I am looking for a crystal among 9 crystals of space group P3m1 whose effective hole mass is 0.17 mₑ, within 0.01 mₑ. Each candidate is calculated in turn with PBE in GPAW. For each candidate, the table below lists the band gap from earlier calculations.

```
candidate     band gap (eV)
Zn4Te2SeS              0.37
AlGaBP3                0.96
Mg3TeS2                1.19
Ga3As2P                0.48
Ba2Zr2TiPbO9           2.55
ZnHgPbTe3              0.57
Al5Ga3As8              0.80
AlIn2P3                1.07
Al2InAs3               0.65
```

For crystals of space group P3m1, earlier results suggest that a larger band gap mostly goes with a larger effective hole mass, and the choice of candidates follows this.

Starting with AlIn2P3, the effective hole mass is 0.20 mₑ. The result is above the target. I turn to a crystal with a smaller band gap, AlGaBP3 (0.96 eV), which gives 0.27 mₑ. The result for AlGaBP3 moved away from the target, against the rule of thumb, so band gap is not all that matters. The search continues. Since the value is too high, a smaller band gap is needed. Al5Ga3As8 has 0.80 eV and gives 0.18 mₑ. The search ends with Al5Ga3As8, which gives 0.18 mₑ, close enough to 0.17 mₑ, after three runs.